# The share of Ni replaced by Al at which Ni (fcc) attains a chosen density

We next determine the share of Ni replaced by Al that gives Ni (fcc) a density of 7.29 g/cm³, within 0.30 g/cm³, through a series of PBE calculations in CP2K 2026.2. Runs are available at 0, 25, 75 and 100 % and at no other settings.

At 100 %, the starting point, the result is 2.73 g/cm³.

Because the first run was already at a limit of the range and came out too low, the remaining choices all fall on one side. 25 % was next in line and produced 7.40 g/cm³. This is close enough to 7.29 g/cm³ to satisfy the tolerance, and the search stops at this point.